### HfSnSO2 (P4/mmm): determination of the pressure required for a specified lattice parameter a

At what pressure does HfSnSO2 (P4/mmm) have a lattice parameter a of 4.0628 Å, within 0.0030 Å? This is determined by calculation, using r2SCAN in VASP 6.6.1. Runs are limited to 0, 2, 4 and 6 GPa, and no intermediate settings are available.

The initial run was made at 4 GPa and gave 4.0403 Å. With the current result too low, the search moves to 0 GPa, because pressure usually shortens the lattice parameters. The new value is 4.0684 Å. With the target bracketed by 0 GPa and 4 GPa, the next run was made at 2 GPa: 4.0541 Å. The target of 4.0628 Å falls between the results for the neighbouring settings 0 GPa and 2 GPa. Neither is within tolerance, so the search closes with no setting found. The best available is 0 GPa at 4.0684 Å, and a straight-line estimate puts the target near 0.8 GPa.